Target: a mean nearest-neighbour distance of 2.627 Å within 0.020 Å, among 10 crystals that contain zirconium. Each candidate is calculated in turn with PET-OMat-S in UPET. Already known mean atomic mass per candidate:

| candidate | structure | mean atomic mass (u) |
|---|---|---|
| ZrTiS4 | R-3m | 45 |
| LuZr | Cm | 133 |
| ZrHf5Ni3Pt3Ge6 | Pmm2 | 121 |
| Ba2ZrHfO6 | Fm-3m | 64 |
| ZrNb3Si4 | Pm | 60 |
| ZrAl4C4 | P-3m1 | 27 |
| ZrHfTi2Si4 | Pmmm | 60 |
| ZrCuWO6 | P4_2nm | 48 |
| Zr2HfAlN | Cmcm | 80 |
| SrZrGa4Pd4 | P4mm | 88 |

Earlier results for crystals that contain zirconium show that a higher mean atomic mass mostly goes with a larger mean nearest-neighbour distance. This guides the choice of candidates.

Candidate 1 is ZrTiS4, with a mean nearest-neighbour distance of 2.509 Å. Below the target, so a higher mean atomic mass is tried next. ZrNb3Si4, at 60 u, gives 2.540 Å. Since the target is undershot, the next candidate is Ba2ZrHfO6, whose mean atomic mass is higher at 64 u, and it returns 2.278 Å. Contrary to the rule of thumb, Ba2ZrHfO6 moved the result away from the target. Something besides mean atomic mass matters here. The search goes on. Since the result falls short, the next pick has a higher mean atomic mass: SrZrGa4Pd4 at 88 u, yielding 2.624 Å. Match found after four runs: this crystal meets 2.627 Å within tolerance.